Target: a maximum zone-centre phonon frequency without LO shift of 826.7 cm⁻¹, within 30.0 cm⁻¹, among 11 crystals of space group P4mm. Candidates are calculated sequentially with SevenNet-l3i5 in SevenNet. For all candidates, the mean atomic mass is available in advance:

```
candidate   mean atomic mass (u)
TaNb2SbO10                 46.32
MnFeNi9Pt                  69.51
TaNb2AsO10                 42.98
SrTi2PbO6                  48.65
Mn3Co3Sn2                  72.38
Ti3VCN3                    31.07
Mn3GaCo3Pb                 77.32
HfTi3CN3                   47.02
TaNb2PO10                  39.84
BaCaTi2O6                  36.91
SrTaNO2                    62.91
```

Earlier results for crystals of space group P4mm show that those with a higher mean atomic mass mostly have a lower maximum zone-centre phonon frequency without LO shift, and this guides the choice of the next candidate.

The first candidate is Mn3GaCo3Pb, with a calculated maximum zone-centre phonon frequency without LO shift of 276.1 cm⁻¹.

Since the value is too low, HfTi3CN3 is tried next because of its lower mean atomic mass of 47.02 u. Its result is 627.0 cm⁻¹.

The last result is short of the target, so the search moves to BaCaTi2O6, which has a lower mean atomic mass (36.91 u). It returns 823.2 cm⁻¹.

The value is close enough to 826.7 cm⁻¹, so this is the crystal required.